## Selecting from point defects in crystals that contain aluminium by change in volume per atom

This search asks which of 9 point defects in crystals that contain aluminium has a change in volume per atom of 3.262 %, within 0.090 %. We calculate the change in volume per atom with GAM in VASP 6.6.1, one candidate at a time.

The table below shows the distance to the site's neighbours of each candidate, as found in earlier calculations.

```
candidate   crystal structure                      defect  mean distance to neighbours (Å)
TiAlCu2               Heusler                     12.5% V                           2.6259
AlCo2Si2                P-3m1  In-doped, cell of 45 atoms                           2.4406
Al4In4AsP7                 P2   S-doped, cell of 32 atoms                           2.5762
AlNi                CsCl type  Mo-doped, cell of 32 atoms                           2.5759
Al6C3N2                  R-3m  Si-doped, cell of 44 atoms                           2.2797
Al5Mo                    R-3c  Si-doped, cell of 48 atoms                           2.7233
AlN               zinc blende  Zn-doped, cell of 54 atoms                           2.0441
Mg2AlAgS4               I-42m  Ca-doped, cell of 64 atoms                           2.6788
Al2Pt            antifluorite  Ga-doped, cell of 48 atoms                           2.6236
```

For point defects in crystals that contain aluminium, earlier results link a larger distance to the site's neighbours to a smaller change in volume per atom in most cases, and the choice of the next candidate follows this trend. The first candidate is Ca-doped Mg2AlAgS4, with a change in volume per atom of 1.067 %. Since the value is too low, we move to a smaller distance to the site's neighbours and calculate Si-doped Al6C3N2 (2.2797 Å), which yields 3.280 %. This crystal reaches the target of 3.262 % within the tolerance, and the search stops.